Calculations at the PBE level in VASP are used here to find at which biaxial strain in the (100) plane the minimum direct gap of Ga3AlN4 (Cm) equals 1.958 eV, within 0.020 eV. At present, the calculations can be carried out at 0, +1, +2 and +3 % only.

At 0 %, the first result is 2.228 eV. Starting from an end setting gave a result that is too high. The search therefore proceeds in the one direction left open, to +1 %, where the result is 2.115 eV. Using a straight line through the two latest results gives about +2.4 %, and the run at +2 %, the nearest setting, gives 1.964 eV. Here the result falls within the tolerance around the target 1.958 eV, and the search ends.